Find one of 11 crystals that contain palladium whose maximum atomic spin moment is 2.929 μB, within 0.100 μB. You compute the candidates one after another using PBE in FLEUR MaX-R8.1. The structures come from an earlier relaxation with PBEsol, not with the method used here. The table below lists the density of states near the Fermi level of each candidate, taken from earlier calculations.

```
candidate,DOS within 0.2 eV of the Fermi level (states/eV per atom)
Co4NiPd3 (Amm2),1.0
FePd6Pt (P4/mmm),1.1
FeNiPdPt (Pmmm),0.8
TiCu2Pd (P4/mmm),1.4
NiPd (WC type),1.9
Fe5Co4Pd (P4/m),0.9
Fe2PdRu (P4/mmm),1.5
FePd (C2/m),0.7
FeCo2Pd (P4/mmm),0.9
MnFeNi3Pd3 (P4mm),0.7
Ni3Pd (Fm-3m),1.6
```

Earlier results for crystals that contain palladium show that a higher density of states near the Fermi level mostly goes with a smaller maximum atomic spin moment. We use this to choose the next candidate.

1. The search begins with TiCu2Pd. The calculation yields a maximum atomic spin moment of 0.688 μB.
2. Since the value falls short of the target, FePd comes next, with a lower density of states near the Fermi level of 0.7 states/eV per atom. It gives 2.898 μB.

The value is close enough to 2.929 μB, so this crystal is the answer.